Tuning the uniaxial stress of HfB2 (P6/mmm) by strain along [0001] under uniaxial stress

Question: at which strain along [0001] under uniaxial stress does the uniaxial stress of HfB2 (P6/mmm) reach 12.00 GPa, within 1.00 GPa? Calculations with r2SCAN in GPAW answer it. The calculations can be done at -3, -1.5, +1.5 and +3 % and at no other setting.

Start at -3 %. Result: -13.09 GPa.
Because more stretching needs more tensile stress and the current value is too low, the next setting to try is -1.5 %. This yields -6.44 GPa.
The last two runs define a straight line. It hits the target near +2.7 %. The run at +3 %, the nearest setting, gives 11.97 GPa.
The target was 12.00 GPa. This result is within the tolerance, so the search ends.